At which biaxial strain in the (100) plane does the in-plane stress of Ga2InN3 (Cm) reach 6.5 GPa, within 0.7 GPa? We answer this with PET-OMAD-S+D3(BJ) calculations in UPET 0.3.1. We can only run the calculation at -2, -1, +1 and +2 %. No other settings are available.

We start at +1 %. The result is 3.4 GPa. So far the result is too low. Because more stretching needs more tensile stress, the next setting is +2 %. It gives 6.6 GPa. The result at +2 %, 6.6 GPa, lies within the tolerance. We stop after two runs. Between the runs, the exact value 6.5 GPa lies at about +1.97 %.